At what pressure does the volume per atom of TiRu (CsCl type) reach 14.41 Å³, within 0.01 Å³? We answer this with PET-OMat-S calculations in UPET 0.3.1. The settings open to us are limited to 0, 1.5, 3 and 4.5 GPa.

The first run, at 0 GPa, gives 14.62 Å³. At this stage the value is too high. Given that pressure lowers the volume per atom, the next setting is 1.5 GPa, at 14.51 Å³. From the last two runs, a linear estimate gives roughly 2.9 GPa. The run at 3 GPa, the closest available, yields 14.41 Å³. That meets the tolerance, and the search finishes after three runs.